This search looked for the strain along [001] under uniaxial stress at which Sc4AlInN6 (C2/m) had a uniaxial stress of 6.18 GPa, within 0.70 GPa. All runs used PBE in the unnamed code. Runs could be carried out only at -2, -1, +1 and +2 %.

We started at -1 %, which gave -3.61 GPa.

The result was too low, and it is known that more stretching needs more tensile stress. The search therefore moved to +2 %, which gave 6.52 GPa.

With this result inside the tolerance, the search was complete after two runs.